**Finding the biaxial strain in the (0001) plane that gives GaN (wurtzite) a chosen volume per atom**

The aim is a volume per atom of 11.750 Å³ for GaN (wurtzite), within 0.020 Å³, and the setting to vary is the biaxial strain in the (0001) plane. Each run is a Tersoff calculation in LAMMPS 22 Jul 2025. For this question I work with the settings 0, +0.8, +1.6 and +2.4 % only, because those are the ones at which a run can be done.

Starting at +0.8 %, I find 11.503 Å³. I have a value that is too low. Because stretching a crystal usually gives it more volume, the next setting to try is +2.4 %, and it yields 11.757 Å³. The result lies within the tolerance of the target, so I am done after two runs.